# How the biaxial strain in the (001) plane can bring MnNi (CsCl type) to a wanted density

Using UPET 0.3.1 with PET-OMat-S, runs at several settings were made to find the biaxial strain in the (001) plane at which the density of MnNi (CsCl type) is 7.660 g/cm³, within 0.006 g/cm³. Only the settings -2, -1, 0, +1 and +2 % were available for the runs.

The first run, at 0 %, gives 7.637 g/cm³. Physics gives a clear hint here: stretching a crystal usually lowers its density. With the value too low, the next setting to try was −1 %, and it produced 7.659 g/cm³. Since this result lies within the tolerance, the search was complete after two runs.